Here the biaxial strain in the (110) plane is varied until the density of Cd3Pb3Se4S2 (P4mm) comes to 6.91 g/cm³, allowing 0.02 g/cm³ either way. Each run is a PBE calculation in VASP. Only the following settings can be run: -1.6, -0.8, 0, +0.8 and +1.6 %.

A first run at 0 % comes out at 7.08 g/cm³.

The value so far is too high. Since stretching a crystal usually lowers its density, the next setting to try is +1.6 %, which gives 6.90 g/cm³.

That is within tolerance of the target, so the search stops here.

Interpolated between the calculated points, the setting for exactly 6.91 g/cm³ is roughly +1.511 %.